## The minimum direct gap of CdTe (wurtzite) as a function of biaxial strain in the (0001) plane

At what biaxial strain in the (0001) plane does the minimum direct gap of CdTe (wurtzite) reach 0.59 eV within 0.01 eV? Runs with PBE in VASP settle this. Calculations are available only at 0, +1, +2 and +3 %, so the answer must be chosen from these settings.

The search begins at 0 % with a value of 0.61 eV. A value above the target at the extreme first setting leaves only the settings on one side. Of these, +2 % comes next and yields 0.51 eV. Since the runs at 0 % and +2 % bracket the target, +1 % is tried next and gives 0.59 eV. This meets the target of 0.59 eV within the tolerance, and no further runs are needed.

The following table summarizes every run in the sequence in which it was carried out.

| strain (%) | minimum direct gap (eV) |
|---|---|
| 0 | 0.61 |
| 2 | 0.51 |
| 1 | 0.59 |